Using revPBE in GPAW 26.7.0, I calculate the band gap of 12 crystals of three elements one by one until one comes to 1.27 eV, within 0.10 eV. For the structures themselves I relied on a prior relaxation with r2SCAN. The mean atomic mass of each candidate is already known and listed below.

| candidate | mean atomic mass (u) |
|---|---|
| CsSnBr3 (cubic perovskite) | 98 |
| TaVS5 (I4mm) | 56 |
| K2PtSi2 (P-3m1) | 66 |
| K2AuBi (F-43m) | 121 |
| CaCO3 (R-3c) | 20 |
| TiSnO4 (Pnc2) | 38 |
| WGeO4 (Pnna) | 53 |
| WGeO4 (P2/c) | 53 |
| HfTa2C3 (P-3m1) | 96 |
| BaTiF6 (P2/m) | 37 |
| SrTiTe3 (P6_3/mmc) | 104 |
| Al3As2P (I-4m2) | 44 |

Among crystals of three elements, earlier results show that a higher mean atomic mass mostly comes with a smaller band gap. So I use the mean atomic mass to decide which candidate to try.

The first candidate is K2AuBi, and its band gap comes out as 0.00 eV. This is too low, so I take a crystal with a lower mean atomic mass next: HfTa2C3, whose mean atomic mass is 96 u. It gives 0.00 eV. I need a higher value, so I go to a crystal with a lower mean atomic mass. For K2PtSi2, with 66 u, I get 0.00 eV. Too low. The next candidate should have a lower mean atomic mass, so I pick Al3As2P (44 u), which gives 1.50 eV. I need a lower value, so I go to a crystal with a higher mean atomic mass. For WGeO4 (Pnna), with 53 u, I get 1.25 eV. So this crystal is the one I wanted, and I stop here.